## Finding a wanted band gap among crystals of three elements

Among 10 crystals of three elements, we look for a band gap of 0.42 eV, with a tolerance of 0.04 eV. The band gap is calculated with LDA in FLEUR, one crystal after another. The structures used here come from an earlier relaxation with PBE. Below, each candidate is shown with its mean atomic mass, which is known beforehand.

| candidate | structure | mean atomic mass (u) |
|---|---|---|
| V2GaN | P6_3/mmc | 46.4 |
| Li2AgSb | Cmcm | 60.9 |
| Ga3SbP2 | Imm2 | 65.5 |
| Ni2AuIr | Pmmm | 126.6 |
| GaIn3O6 | R3 | 51.0 |
| NbReSi4 | C2/m | 65.2 |
| Y2AlN3 | P-3m1 | 41.1 |
| LiAgO | I4/mmm | 43.6 |
| AgBiSe2 | P4/mmm | 118.7 |
| HfVN2 | P4/mmm | 64.4 |

For crystals of three elements, earlier results suggest that as the mean atomic mass rises, the band gap tends to fall. That helps in choosing which candidate to try.

The search begins with NbReSi4. Its calculated band gap is 0.00 eV. Too low, so we pick a lower mean atomic mass. For Y2AlN3, with 41.1 u, we get 0.40 eV. This crystal meets the target of 0.42 eV, so the search stops after two runs.